Reaching a target minimum direct gap in LaCuO2 (R-3m) by adjusting the biaxial strain in the (10-10) plane

At what biaxial strain in the (10-10) plane does the minimum direct gap of LaCuO2 (R-3m) come to 2.408 eV, within 0.010 eV? Calculations with PBEsol+D3(BJ)-ATM in the unnamed code answer this. The available settings are limited to -1.6, -0.8, 0, +0.8 and +1.6 %.

Our first try is at 0 %, which gives 2.374 eV. Too low so far. To see which way the value moves, we make a second run at -1.6 %, which gives 2.219 eV. Since the value moved away from the target, we go the other way to +0.8 %, which gives 2.404 eV. This is close enough to the target, and no further runs are needed.